## Which of the crystals of three elements has the wanted effective electron mass?

The task is to find, among 10 crystals of three elements, a crystal whose effective electron mass is 0.536 mₑ to within 0.020 mₑ. I run PBE+D3(BJ) calculations in VASP 6.6.1 for one candidate after another. From earlier calculations I already know the minimum direct gap of each candidate:

<table>
<tr><th>candidate</th><th>structure</th><th>minimum direct gap (eV)</th></tr>
<tr><td>HfSn4S10</td><td>P-3m1</td><td>1.54</td></tr>
<tr><td>MgB2Br8</td><td>P-3m1</td><td>2.15</td></tr>
<tr><td>W2TeS3</td><td>Imm2</td><td>0.77</td></tr>
<tr><td>Mo2Te3Se</td><td>P3m1</td><td>0.92</td></tr>
<tr><td>CaClF</td><td>P3m1</td><td>5.00</td></tr>
<tr><td>As4P3Br3</td><td>Cm</td><td>0.40</td></tr>
<tr><td>As2CO5</td><td>Imm2</td><td>0.80</td></tr>
<tr><td>Zn2PI</td><td>R3m</td><td>0.86</td></tr>
<tr><td>Hf5SeS9</td><td>P3m1</td><td>1.32</td></tr>
<tr><td>Ti2CO2</td><td>I-4m2</td><td>0.91</td></tr>
</table>

For crystals of three elements, earlier results suggest that the effective electron mass is mostly larger where the minimum direct gap is larger. I let this guide the search. My first calculation is for As2CO5, and it gives 0.491 mₑ. The result lies below the target. Next I take Mo2Te3Se, with a larger minimum direct gap of 0.92 eV, and obtain 0.469 mₑ. The result for Mo2Te3Se moved away from the target, against the rule of thumb, so the minimum direct gap is not all that counts. I carry on with the search. To bring the value up, I go to a crystal with a larger minimum direct gap: Hf5SeS9 (1.32 eV). It gives 0.542 mₑ. That matches the target of 0.536 mₑ, and I stop after three runs.